## Dependence of the minimum direct gap of Mg4Zn3O7 (R-3m) on biaxial strain in the (0001) plane

For Mg4Zn3O7 (R-3m), we seek the biaxial strain in the (0001) plane at which the minimum direct gap comes to 1.81 eV within 0.01 eV, using PBE calculations in the unnamed code. Calculations are available only at -1.2, 0, +1.2 and +2.4 %, so the answer must be chosen from these settings.

The first run, at 0 %, gives 1.85 eV.

The value is too high so far, and the direction of change is not yet known, so +1.2 % is tried next. The result is 1.81 eV.

The result is within the tolerance, which ends the search after two runs.